Computational screening of crystals of space group C2 by refractive index

Among 11 crystals of space group C2, we search for one with a refractive index of 1.778 within 0.020. Candidates are computed one by one using PBEsol in VASP 6.6.1.

As a starting point, the table below gives the band gap of each candidate from earlier calculations.

```
candidate     band gap (eV)
K2GePbO4               2.79
Ti2SiO6                3.63
KLiTa2O6               4.22
Ti2GeO6                3.81
TiSn2O6                2.71
YScSi2O7               4.72
SiGe2SnO8              2.91
Y2ScCu2AgO6            2.50
V2ZnO6                 2.51
ZrSi2O6                5.18
Rb2NaTi2AgO6           2.33
```

Among crystals of space group C2, a larger band gap has mostly gone with a lower refractive index in earlier results. The choice of candidates follows this trend. First in line is Rb2NaTi2AgO6, with a refractive index of 2.002. A larger band gap is needed, and Ti2SiO6 (3.63 eV) is calculated next, returning 1.791. This identifies the crystal sought, which concludes the search.